The goal is to find, among 11 crystals of space group Immm that contain germanium, one with a formation energy of -0.497 eV/atom to within 0.060 eV/atom. We compute the formation energy candidate by candidate, using PBE in VASP.

Here is the volume per atom for every candidate, taken from earlier calculations:

```
candidate    volume per atom (Å³)
Ca2Mn2SiGe3                  19.7
ErNiGe2                      17.5
ZrCrGe2                      16.1
Ge2SnSe3                     24.4
Ge2SnTe3                     29.1
Zr3GeO8                      12.3
Ta2SiGe                      16.4
GeSn3O8                      11.9
Tm2ZrV3Ge6                   17.7
TbMnGe2                      19.0
Ge2SnS3                      21.7
```

Here is what guides the choice: among crystals of space group Immm that contain germanium, a larger volume per atom mostly goes with a higher formation energy, going by earlier results.

Our first calculation is for Ca2Mn2SiGe3, which comes to -0.277 eV/atom. The result exceeds the target, and the search turns to a smaller volume per atom. The choice is Tm2ZrV3Ge6, at 17.7 Å³, which yields -0.566 eV/atom. Below the target. Next is TbMnGe2, whose volume per atom is larger at 19.0 Å³, giving -0.440 eV/atom. The crystal TbMnGe2 meets the target with -0.440 eV/atom, after three runs.